### Finding a chosen minimum direct gap among crystals of space group Pmm2

Goal: among 8 crystals of space group Pmm2, find one with a minimum direct gap of 1.8 eV (tolerance 0.1 eV). Each candidate is calculated separately in VASP 6.6.1 at the G0W0@PBE level. Relaxation of the structures was done separately, with rev-vdW-DF2, before the runs listed here.

Listed below is the mean atomic mass of every candidate, known in advance.

| candidate | mean atomic mass (u) |
|---|---|
| WMo3Se8 | 92.0 |
| GaB3As2N2 | 35.0 |
| Ga2B2AsN3 | 34.8 |
| NbReW2S8 | 75.3 |
| WMo3Te8 | 124.4 |
| Al2B2AsN3 | 24.1 |
| Ge4Se3S | 69.9 |
| WMo3S8 | 60.7 |

Guide for the choice: in earlier results for crystals of space group Pmm2, a higher mean atomic mass mostly comes with a smaller minimum direct gap.

The first calculation, for WMo3Te8, gives 1.1 eV. To bring the value up, NbReW2S8 is chosen (mean atomic mass 75.3 u, lower). Result: 1.8 eV. This crystal fits the target, and the search ends after two runs.